At what share of Zr replaced by Nb does the lattice parameter a of ZrSe2 (P2_1/c) come to 6.4494 Å, within 0.0008 Å? This is settled by calculations with r2SCAN in the unnamed plane-wave code. Runs could be performed at 0, 6.25, 12.5 and 25 % and at no other settings.

The search starts at 25 %, which gives 6.4287 Å.
The first run, at the extreme end of the available settings, gives a value below the target, so only the settings on one side remain. The next is 12.5 %, which gives 6.4419 Å.
A linear estimate from the last two runs puts the target near 5.4 %. The closest setting available is 6.25 %, which gives 6.4499 Å.
The result meets the target of 6.4494 Å within the tolerance, so the search stops here.